**Finding a crystal with a given volume per atom among crystals that contain zinc**

This section identifies which of 15 crystals that contain zinc has a volume per atom of 23.575 Å³, within 0.800 Å³. We calculated candidates one by one with WC in SIESTA 5.4.2.

For each candidate, the table gives the known mean atomic mass.

| candidate | mean atomic mass (u) |
|---|---|
| ZnSnSb2 (I-42d) | 106.90 |
| K2ZnCdBi2 (P-6m2) | 112.32 |
| ZnCdO2 (Cm) | 52.45 |
| Mn2Zn2Te3Se (P3m1) | 87.80 |
| Zn3Au (P-6m2) | 98.28 |
| ZnGeSeC (I2_12_12_1) | 57.25 |
| MgZn2Al3Sb3Te3 (Cm) | 82.01 |
| Cu2ZnSnSe4 (I-42m) | 78.38 |
| Mg2ZnCdSeS3 (Cm) | 50.19 |
| MgZn2CdO4 (Pm) | 41.43 |
| ZnAg2SnS4 (I-4) | 66.01 |
| Mg5ZnS6 (C2/m) | 31.61 |
| MgZn4CdO6 (R3) | 41.19 |
| Zn5Ga (P-6m2) | 66.10 |
| ZnCd3Te2S2 (Pm) | 90.24 |

The choice of candidates followed a trend from earlier results for crystals that contain zinc. In these, the mean atomic mass and the volume per atom mostly rise together.

The first calculation, for ZnGeSeC, gives 16.869 Å³.

The result falls short of the target. MgZn2Al3Sb3Te3, with its higher mean atomic mass of 82.01 u, gives 30.136 Å³.

A straight line through the last two results puts the target at a mean atomic mass of about 69.77 u. Of the remaining candidates, Zn5Ga comes nearest (66.10 u). It gives 14.260 Å³.

A linear estimate places the target near a mean atomic mass of 75.43 u. The closest remaining candidate is Cu2ZnSnSe4, with 78.38 u, which gives 23.394 Å³.

The result lies within the tolerance. This crystal is the one sought for a target of 23.575 Å³, found after four runs.